Worked example: which pressure yields the wanted band gap for BP (wurtzite)

The band gap of BP (wurtzite) depends on the pressure. We look for the pressure at which it equals 0.683 eV, within 0.010 eV. All runs use LDA in VASP 6.6.1. The allowed settings are 0, 2.5, 5, 7.5 and 10 GPa, and no others.

A first calculation at 0 GPa yields 0.804 eV. The first setting lies at the end of the range. Its value is too high. So the search continues on the one side that is left, with 2.5 GPa. This gives 0.739 eV. From the last two points, a straight line predicts the target at roughly 4.7 GPa. We choose 5 GPa, which is closest. The result is 0.676 eV. The result agrees with the target 0.683 eV within the tolerance. We stop after three runs.

The next table summarizes the runs described so far. They are listed in the order in which they were carried out.

```
pressure (GPa)  band gap (eV)
0                       0.804
2.5                     0.739
5                       0.676
```